### Searching crystals of space group Pmm2 for a target longitudinal speed of sound

Among 12 crystals of space group Pmm2, I look for a longitudinal speed of sound of 4.739 km/s within 0.050 km/s. Each candidate is calculated in turn with EAM in LAMMPS. The volume per atom of each candidate is known from earlier calculations and is listed in the table below.

```
candidate	volume per atom (Å³)
FeCo2Pt	11.60
FeCo2Pd	12.23
Co4Ni2Cu5Pt	11.50
CoCuAg2	14.59
NiAg3	15.92
FeCo2Ni	11.15
Fe3CoNi4Pt4	12.03
Co6NiPd	11.65
FeCo2Ni4Au	11.77
Cu4Ag3Pt	14.34
Fe3CoNi5Pd3	12.25
Fe2Co2Ni3Pd	11.74
```

For crystals of space group Pmm2, earlier results indicate that the longitudinal speed of sound is mostly lower where the volume per atom is larger. This guides my choice.

1. For the first candidate, Cu4Ag3Pt, the calculation gives 3.890 km/s.
2. Since the value is too low, the next candidate should have a smaller volume per atom. I take FeCo2Pt (11.60 Å³), which yields 4.462 km/s.
3. The value lies below the target, so I select FeCo2Ni, with a smaller volume per atom of 11.15 Å³. I find 5.257 km/s.
4. A linear estimate from the last two points gives a volume per atom of about 11.44 Å³. I therefore calculate Co4Ni2Cu5Pt, with 11.50 Å³ the closest remaining, and get 4.757 km/s.

This crystal is the one sought, as its value is close enough to 4.739 km/s to meet the tolerance.